Among 11 films with (10-10) faces, we seek one with a surface energy of 0.410 J/m² within 0.090 J/m². The calculations use PBEsol as implemented in the unnamed code, one candidate at a time. Earlier calculations give the mean nearest-neighbour distance of each candidate, as listed below.

```
candidate	crystal structure	film	mean nearest-neighbour distance (Å)
Co3Ni2Ir(10-10)	P-3m1	6.6 Å	2.40
HfN(10-10)	NiAs type	8.1 Å	2.20
MgGeN2(10-10)	R-3m	3.4 Å	1.98
Cu3Ge(10-10)	P6_3/mmc	13.6 Å	2.53
K2HfSb2S6(10-10)	P-3	17.6 Å	2.61
LiC6(10-10)	P6/mmm	14.9 Å	1.52
GaCuO2(10-10)	R-3m	5.1 Å	1.81
NbMoAs2(10-10)	P-3m1	8.6 Å	2.49
Bi2Se(10-10)	P-3m1	10.8 Å	2.90
Al2Ga3InSb6(10-10)	P31m	6.6 Å	2.65
Hf3As2S3(10-10)	P-62m	6.2 Å	2.42
```

In earlier results for films with (10-10) faces, a larger mean nearest-neighbour distance usually accompanies a lower surface energy. Candidates are chosen with this in mind.

The first candidate is Co3Ni2Ir(10-10). Its surface energy comes out as 2.691 J/m².

Since the value is above the target, we try Bi2Se(10-10), with a larger mean nearest-neighbour distance of 2.90 Å. This gives 0.407 J/m².

This lies within the tolerance, so this crystal is the one looked for.